## Screening crystals of four elements for a target formation energy

MS2 calculations in VASP 6.6.1, one candidate at a time, seek a formation energy of -2.7229 eV/atom (within 0.1000 eV/atom) among 11 crystals of four elements.

For each candidate, the mean nearest-neighbour distance from earlier calculations is as follows.

```
candidate    structure  mean nearest-neighbour distance (Å)
TaW2MoP4          Amm2                                 2.46
Hf2SiSnO8           P2                                 1.89
Ga3SbAsP            Cm                                 2.42
ScAl2In2N5         R3m                                 1.99
GaInSbN           Pmm2                                 2.20
Ca6As3BrCl2       P31m                                 2.85
TiTaNbCo9         P4mm                                 2.51
KLiNb2O6            R3                                 1.97
HfTiCN          P4/mmm                                 2.20
AlGaAsP            R3m                                 2.38
K2TaNbO6         Fm-3m                                 2.17
```

Among crystals of four elements, those with a larger mean nearest-neighbour distance have mostly had a higher formation energy in earlier results, and the choice of candidates follows this.

For AlGaAsP, the first candidate, the formation energy is -0.5126 eV/atom. Since the value is too high, the search moves to a smaller mean nearest-neighbour distance: Hf2SiSnO8 (1.89 Å), giving -2.9591 eV/atom. A linear estimate from the last two results places the target near a mean nearest-neighbour distance of 1.94 Å. The closest remaining candidate is KLiNb2O6, at 1.97 Å, giving -2.6645 eV/atom. This crystal meets the target -2.7229 eV/atom within the tolerance and ends the search after three runs.